Runs with PBEsol in Quantum ESPRESSO were made to find the biaxial strain in the (0001) plane at which In4SeSO4 (P-6m2) had a volume per atom of 15.200 Å³, within 0.020 Å³. Calculations could be carried out only at -1, -0.5, 0, +0.5 and +1 %.

At 0 %, the first run gave 15.124 Å³. The run left the value too low. As stretching a crystal usually gives it more volume, the setting was moved to +0.5 %, and the result was 15.203 Å³. This was within the tolerance of the target, and the search ended after two runs. An interpolation between the runs placed the exact value of 15.200 Å³ at about +0.481 %.